## Solving for shear strain between [100] and [001] at a prescribed minimum direct gap of Ba2ZrTiO6 (P4/mmm)

Task: find the shear strain between [100] and [001] at which Ba2ZrTiO6 (P4/mmm) has a minimum direct gap of 1.964 eV (tolerance 0.004 eV). Method: PBEsol, in VASP. Only the settings 0, +1.2, +2.4 and +3.6 % are available for calculation.

First run, at 0 %: 1.981 eV.

Since the first run already sat at an end of the range and came out too high, every remaining candidate lies on one side of it. Next: +1.2 %. Result: 1.962 eV.

This is close enough to the target, and the search ends here after two runs.

Interpolation between the runs places exactly 1.964 eV at about +1.07 %.